At which biaxial strain in the (100) plane does the strain normal to the plane of FeAs (Pnma) reach -1.07 %, within 0.20 %? Calculations with SevenNet-l3i5 in SevenNet 0.13.0 answer this. We can run at -1.5, -0.75, +0.75 and +1.5 % and at no other setting.

The run at -1.5 % comes first and gives 1.73 %. +0.75 % is run next, because the value is too high and a crystal that is stretched in a plane usually gets thinner across it. It gives -0.99 %. At +0.75 %, -0.99 % meets the target of -1.07 %, after two runs.